One at a time, 10 films that contain oxygen are calculated with r2SCAN+D3(BJ) in the unnamed plane-wave code until one has an electron affinity of 4.68 eV, within 0.10 eV. Earlier calculations supply the following values of band gap:

```
candidate	crystal structure	film	band gap (eV)
ZrHfO4(100)	Pmmn	8.9 Å	3.57
HfO2(001)	P2_1/c	10.5 Å	4.68
GeO2(10-11)	P3_121	10.3 Å	1.42
Si6As2N4O3(010)	–	8 Å, As at the surface	1.31
Y2ScAlO6(11-20)	P-6m2	7.1 Å	3.71
ZnGeO3(10-11)	R-3	8.2 Å	2.42
ScInCdO4(11-20)	R3m	8.5 Å	2.02
ScAlO3(11-20)	R3c	7.7 Å	4.33
Sr2SnO4(110)	Cmce	7.8 Å	2.97
Ga2SiGeO7(010)	Cm	12.2 Å	2.96
```

The choice is guided by earlier results for films that contain oxygen: where the band gap is larger, values of electron affinity are mostly lower. The search starts with Y2ScAlO6(11-20): 1.60 eV. The value is too low, so GeO2(10-11) is tried next for its smaller band gap of 1.42 eV. It gives 6.41 eV. A linear estimate from the last two results points to a band gap of about 2.24 eV. The nearest remaining candidate is ZnGeO3(10-11), at 2.42 eV, which gives 5.00 eV. By a straight line through the last two points, the target lies at a band gap near 2.65 eV. The closest candidate left, Ga2SiGeO7(010) at 2.96 eV, yields 4.63 eV. Being close enough to 4.68 eV, this crystal ends the search.